## Matching a wanted bulk modulus across crystals of space group P-1

Which of 13 crystals of space group P-1 reaches a bulk modulus of 91.5 GPa, within 6.0 GPa? To answer this, the bulk modulus is computed with PET-OMat-S in UPET for one candidate at a time. Earlier calculations already provide the volume per atom for every candidate, and these values are collected in the following table.

```
candidate       volume per atom (Å³)
Si5Pb                          23.22
Li2CuMo2O8                     11.17
AgAuPt3                        16.40
PdPt3Si4                       15.26
Pb10TeSeS8                     28.15
MnAs4                          18.41
Zn2NiCuS8                      16.81
Sc6Al3GaIn2N12                 10.90
Na4Ag5P3                       32.89
WMo3                           15.89
NaTaH3O                        11.71
Mo6PbSe4S4                     20.63
ZrHfTi2Si4                     16.28
```

Earlier results for crystals of space group P-1 indicate that a larger volume per atom mostly goes with a lower bulk modulus, and the workflow uses this to choose among the candidates.

For Pb10TeSeS8, the first crystal calculated, the bulk modulus is 47.5 GPa. With the last result too low, Si5Pb is chosen next for its smaller volume per atom of 23.22 Å³. Its calculation gives 68.1 GPa. A linear estimate based on the last two results points to a volume per atom of about 17.62 Å³, so MnAs4, whose volume per atom of 18.41 Å³ is nearest among those left, is calculated next. It gives 90.3 GPa. Since the result lies within the tolerance around the target of 91.5 GPa, this crystal is the one sought, and the search is complete.